Finding the right biaxial strain in the (100) plane for a target density of MnCdSe2 (Cm)

The question here: at what biaxial strain in the (100) plane does the density of MnCdSe2 (Cm) reach 4.95 g/cm³, within 0.01 g/cm³? We answer it with r2SCAN calculations in VASP. Calculations can be done at 0, +1, +2 and +3 % and at no other settings.

The first run, at +2 %, gives 4.90 g/cm³.

We are too low at the moment. Recall that stretching a crystal usually lowers its density. Following that, we try +1 % next, which gives 4.95 g/cm³.

This is within the tolerance, and no further runs are needed.